Among 10 crystals that contain carbon, we look for one whose maximum zone-centre phonon frequency without LO shift is 447.36 cm⁻¹, to within 20.00 cm⁻¹. Each candidate is calculated separately with MACE-MPA-0, using MACE. Below, the candidates are listed with their mean atomic mass, which we know beforehand.

| candidate | mean atomic mass (u) |
|---|---|
| ZrHf2CN2 (I4/mmm) | 81 |
| Si6GePb2C7 (P3m1) | 46 |
| Ta3C2 (P6_3/mmc) | 113 |
| HfVCN (P4/mmm) | 64 |
| Sc2BC2 (I4/mmm) | 25 |
| YMn2Ge2C (P4/mmm) | 59 |
| Ge3Pb2C (P3m1) | 107 |
| TiWC (R3m) | 81 |
| Zr3Ta2CrC6 (P3m1) | 63 |
| Hf2RuC (P6_3/mmc) | 118 |

Among crystals that contain carbon, a higher mean atomic mass has mostly gone together with a lower maximum zone-centre phonon frequency without LO shift in earlier results. This helps us decide which candidate to try next.

The first candidate is Sc2BC2, and its maximum zone-centre phonon frequency without LO shift comes out as 1326.12 cm⁻¹.

Since the value is too high, the next candidate should have a higher mean atomic mass. We take Hf2RuC, with 118 u, which gives 456.96 cm⁻¹.

At 456.96 cm⁻¹, Hf2RuC is close enough to 447.36 cm⁻¹, and the search is complete after two runs.